The pressure is sought at which the mean nearest-neighbour distance of LaLuAl2O6 (P4/mmm) comes to 2.0117 Å, within 0.0007 Å. The mean nearest-neighbour distance is calculated with PBE in VASP. Restriction: the setting is limited to 0, 1.5, 3 and 4.5 GPa.

First result, at 3 GPa, is 2.0026 Å. Result so far: too low. Known relation: pressure usually brings the atoms closer together. Next setting accordingly: 1.5 GPa. Value: 2.0072 Å.

By a straight line through the last two points, the target lies at about 0.0 GPa. Next run at 0 GPa, the nearest possible setting, gives 2.0121 Å. 2.0121 Å at 0 GPa is within the tolerance. Search finished after three runs.